This search looks for the share of Sn replaced by In that brings the density of states near the Fermi level of SnO (P4/nmm) to 0.118 states/eV per atom, within 0.006 states/eV per atom, using LDA in SIESTA. The settings open to us are limited to 0, 6.25, 12.5 and 25 %.

A first calculation at 6.25 % yields 0.099 states/eV per atom. The value is below the target. A single run says nothing about direction, so 25 % is tried as well and gives 0.170 states/eV per atom. A straight line through the last two runs reaches the target at about 11.3 %. The nearest available setting is 12.5 %, which gives 0.119 states/eV per atom. Close enough to 0.118 states/eV per atom, and the search stops here.